The aim is to find, among 11 crystals that contain zinc, a crystal whose band gap is 1.22 eV within 0.20 eV. Each candidate is calculated in turn with G0W0@PBE in VASP 6.6.1. All crystal structures had previously been relaxed using r2SCAN. The candidates and their known mean atomic masses are listed below.

| candidate | structure | mean atomic mass (u) |
|---|---|---|
| ZnS | P6_3mc | 48.7 |
| ZnCd2HgS4 | P3m1 | 77.4 |
| Zn2GeSnO6 | R3 | 41.8 |
| ZnGeO3 | R-3 | 37.2 |
| CaZn2O3 | I-4m2 | 36.5 |
| MgZn2O3 | I-4m2 | 33.8 |
| TiZnO3 | R-3 | 32.2 |
| ZnCdSn2O6 | R3 | 51.1 |
| ZnCO3 | R-3c | 25.1 |
| Sc2ZnSnN4 | Pm | 41.3 |
| CaZnC2O6 | R-3 | 22.5 |

The choice of candidates is guided by earlier results for crystals that contain zinc. In these, the band gap is mostly smaller when the mean atomic mass is higher. For ZnS, the first candidate, the band gap is 3.29 eV. Since the value is too high, ZnCd2HgS4 is taken next for its higher mean atomic mass of 77.4 u. The result is 1.21 eV. The crystal therefore meets the target. No further candidates were examined.